**Search over pressure for a target density of BaO (rock salt)**

Target: a density of 6.584 g/cm³ for BaO (rock salt), within 0.020 g/cm³. Parameter: pressure. Method: PBEsol in VASP 6.6.1. Calculations are available only at the following settings: 0, 1.5, 3 and 6 GPa.

At 1.5 GPa, the calculated value is 6.272 g/cm³.
Pressure raises the density, and the value so far is too low. The next run accordingly uses 3 GPa and yields 6.381 g/cm³.
A linear estimate from the last two points puts the target near 5.8 GPa. The run at 6 GPa, the closest available setting, gives 6.578 g/cm³.
This is within the tolerance, and the search ends.